Question: at which share of Bi replaced by Sb does the mean nearest-neighbour distance of InBi2 (P6/mmm) reach 3.2706 Å, within 0.0090 Å? Answered by calculations with r2SCAN+rVV10 in VASP. Settings that can be run are limited to 0, 25, 50, 75 and 100 %.

At 75 % the first run gives 3.1322 Å. Too low. One run does not show which way to go, so a second run at 100 %: 3.1002 Å. Wrong direction. Run at 50 %, on the other side, gives 3.1743 Å. The step was in the right direction but fell short. At 0 % the result is 3.2721 Å. The target was 3.2706 Å, and this result is within tolerance. Done.

Below is a list of each run from first to last.

```
share replaced (%)  mean nearest-neighbour distance (Å)
75                                               3.1322
100                                              3.1002
50                                               3.1743
0                                                3.2721
```